## Setting the volume per atom of WO3 (P4/ncc) by biaxial strain in the (001) plane

For WO3 (P4/ncc), which biaxial strain in the (001) plane gives a volume per atom of 13.29 Å³ within 0.04 Å³? Calculations with HSE06 in the unnamed code answer this. The calculations cover -2, -1, 0 and +2 %. No other settings are available.

We begin at 0 % and get 13.72 Å³. It is known that stretching a crystal usually gives it more volume. The value is too high, so -1 % is the next setting. It gives 13.52 Å³.

A straight line through the last two runs reaches the target at about -2.1 %. The nearest available setting is -2 %. It gives 13.31 Å³. The target was 13.29 Å³. This result is within the tolerance, so the search stops.